## Screening crystals of two elements by minimum direct gap

Which of 11 crystals of two elements has a minimum direct gap of 1.951 eV, within 0.200 eV? We calculate the minimum direct gap with PBE0@PBE in GPAW, one candidate after another. The crystal structures come from an earlier relaxation with rVV10.

We start from the known mean atomic mass of the candidates, listed below.

```json
[
  {"candidate": "BN (P6_3/mmc)", "mean atomic mass (u)": 12.4},
  {"candidate": "WTe2 (R3m)", "mean atomic mass (u)": 146.3},
  {"candidate": "BN (R3m)", "mean atomic mass (u)": 12.4},
  {"candidate": "SnS2 (CdI2 type)", "mean atomic mass (u)": 60.9},
  {"candidate": "MoTe2 (R3m)", "mean atomic mass (u)": 117.0},
  {"candidate": "BN (P-6m2)", "mean atomic mass (u)": 12.4},
  {"candidate": "MoSe2 (P6_3/mmc)", "mean atomic mass (u)": 84.6},
  {"candidate": "MoTe2 (P6_3/mmc)", "mean atomic mass (u)": 117.0},
  {"candidate": "GeS (Pnma)", "mean atomic mass (u)": 52.3},
  {"candidate": "BN (rock salt)", "mean atomic mass (u)": 12.4},
  {"candidate": "MoS2 (P6_3/mmc)", "mean atomic mass (u)": 53.4}
]
```

Among crystals of two elements, a higher mean atomic mass mostly goes with a smaller minimum direct gap, according to earlier results. The search uses this to pick the next candidate. Our first calculation, for MoTe2 (R3m), gives a minimum direct gap of 2.166 eV. This is too high, so we turn to a crystal with a higher mean atomic mass: WTe2, with 146.3 u, which gives 2.149 eV. This crystal is the one the search looks for, so it ends here.